### Screening crystals that contain tellurium by effective hole mass

Calculations with PBE in VASP are used, one candidate at a time, to find which of 9 crystals that contain tellurium reaches an effective hole mass of 0.18 mₑ, allowing 0.03 mₑ.

Values of the minimum direct gap from earlier calculations are available for all candidates and are shown below.

| candidate | minimum direct gap (eV) |
|---|---|
| Mg5TeS4 (I-4m2) | 1.92 |
| Cd3Pb2TeSe4 (Cm) | 1.15 |
| ZnPbTe2 (R3m) | 1.39 |
| Zn3PbTe4 (P3m1) | 1.13 |
| Pb8Te3Se4S (P3m1) | 1.00 |
| ZnCd6Te6Se (Cm) | 0.54 |
| Zn2CdTe3 (C222_1) | 0.85 |
| K6MgTe4 (P6_3mc) | 1.96 |
| MgZnCd2Te4 (Cm) | 1.00 |

Among crystals that contain tellurium, a larger minimum direct gap has generally gone together with a larger effective hole mass in earlier results, which helps to decide which candidate to try.

The crystal Mg5TeS4 comes first, and its effective hole mass turns out to be 0.63 mₑ. That is too high, so a crystal with a smaller minimum direct gap is chosen next: Cd3Pb2TeSe4, whose minimum direct gap is 1.15 eV. It gives 0.41 mₑ. To bring the result down, a crystal with a smaller minimum direct gap is needed, and Zn2CdTe3, with a minimum direct gap of 0.85 eV, gives 0.16 mₑ. This result lies within the tolerance, and the crystal is the one sought.